Finding the share of S replaced by Se that gives BiSCl (Pnma) the wanted lattice parameter a

For BiSCl (Pnma), I'm looking for the share of S replaced by Se that gives a lattice parameter a of 7.60 Å ± 0.04 Å, using PBE+D3(BJ) in Quantum ESPRESSO. Calculations were possible at 0, 25, 50, 75 and 100 %, and at no other settings.

First run at 0 %: 7.78 Å. First run: an extreme setting, and the value is too high. There is nothing further out in that direction, so the search moves the other way. 50 % gives 7.57 Å. That meets the target of 7.60 Å within the tolerance. The search is finished. If one wanted exactly 7.60 Å, interpolation points to about 42.9 %.